Which strain along [100] under uniaxial stress gives Ti2W5 (Fmmm) a density of 15.414 g/cm³? The tolerance is 0.009 g/cm³. Runs with PBEsol in VASP 6.6.1 settle this. The permitted settings are -1, 0, +1 and +2 %. Runs at other settings are not possible.

Run one is at 0 %. It gives 15.356 g/cm³. It is known that stretching a crystal usually lowers its density. The value reached so far is too low. The next run therefore uses -1 %. Its result is 15.416 g/cm³. The tolerance is met. The search is complete after two runs.